Finding a crystal with a set mean nearest-neighbour distance among crystals of space group C2/m

Among 10 crystals of space group C2/m, we looked for a mean nearest-neighbour distance of 1.95 Å to within 0.03 Å, calculating one candidate at a time with PBEsol in VASP 6.6.1. The table below gives the known mean atomic mass of each candidate.

```
candidate  mean atomic mass (u)
Li5TaO5                      27
Li2VCoS4                     31
VAu4                        168
MnCoPd2                      82
Ta2As3                      117
NiCu7                        63
NbGaO4                       38
Ni2Rh3Ru                     88
CoAgAu2                     140
HfTiC2                       63
```

Earlier results for crystals of space group C2/m showed that those with a higher mean atomic mass mostly have a larger mean nearest-neighbour distance. This guided the choice of candidates. The first candidate was NiCu7, and its mean nearest-neighbour distance came out as 2.50 Å. The value was above the target. We moved to a lower mean atomic mass and took Li5TaO5 (27 u), which gave 1.96 Å. So this was the crystal in question, found after two runs.